At which biaxial strain in the (0001) plane does the minimum direct gap of Mg4TeSeS2 (P3m1) come to 1.82 eV, within 0.02 eV? This was determined from HSE06@PBE calculations performed in GPAW 26.7.0. Structural relaxation had been performed separately, using PBE, before the properties were calculated. Runs are available at -4.5, -3, -1.5 and 0 % and at no other settings.

At 0 %, the initial run gave a value of 2.06 eV. An extreme setting was used for the first run, and its value exceeded the target. The remaining candidates therefore all lay to one side of it. Moving to −1.5 % gave 1.95 eV.

The last two results, joined by a straight line, point to about −3.3 %. A calculation at the nearest available setting, −3 %, gave 1.82 eV. The result is within the tolerance, and no further runs were needed. In total the search took three runs.